**Selection by effective electron mass within crystals of space group P4/mmm**

The task is to identify, among 10 crystals of space group P4/mmm, one with an effective electron mass of 0.422 mₑ within 0.030 mₑ. Calculations with r2SCAN+rVV10 in VASP are carried out for one candidate at a time.

For each candidate, the band gap has been determined in earlier calculations. These values are as follows.

```
candidate	band gap (eV)
NaLaSn2O6	2.505
Rb2CaH2Cl2	4.165
BaSrHf2O6	4.245
SrMgS2	2.251
NaSn2BiO6	2.632
ScInN2	1.015
Cs2CaH2Cl2	4.223
NaScSn2O6	2.376
Ba2TiPbO6	1.176
MgO	2.226
```

Earlier results for crystals of space group P4/mmm show that those with a larger band gap mostly have a larger effective electron mass, and this guides the choice of candidates. The first candidate is BaSrHf2O6, whose effective electron mass comes out as 0.478 mₑ. Since the value exceeds the target, the next candidate was chosen with a smaller band gap. This is Cs2CaH2Cl2, at 4.223 eV, and the result was 1.189 mₑ. The result for Cs2CaH2Cl2 did not follow the rule of thumb and moved away from the target. The band gap is therefore not the sole determinant, and the search continues. As the value is too high, the search moved to a smaller band gap, taking ScInN2 (1.015 eV). The outcome was 0.136 mₑ. Joining the last two results by a straight line gives a band gap of about 1.886 eV for the target. Among those left, MgO (2.226 eV) is nearest, and its result was 0.404 mₑ. As this agrees with the target of 0.422 mₑ, the crystal in question is the one sought, found after four runs.